For BaZrO3 (cubic perovskite), the question is which pressure yields a volume per atom of 14.9 Å³, within 0.1 Å³. The answer is sought through PBE calculations performed with VASP. The runs were restricted to 0, 3, 6 and 12 GPa, and no other settings can be evaluated.

The first run, at 0 GPa, gives 15.2 Å³. At this stage the result is too high. It is known that pressure lowers the volume per atom. The search therefore moves to 3 GPa, where the value is 14.9 Å³. This meets the target within the tolerance. The search concludes after two runs.